For C (R-3m), the biaxial strain in the (0001) plane is changed until the volume per atom is 8.977 Å³, within 0.030 Å³. All runs are done with rev-vdW-DF2 in Quantum ESPRESSO. Only the values -3, -2, -1 and 0 % can be sampled in the calculations.

At -1 %, the first run gives 8.756 Å³.

The value is too low at this point. We moved to 0 %, since stretching a crystal usually gives it more volume. The new value is 8.958 Å³. This meets the target of 8.977 Å³ within the tolerance. The search ends.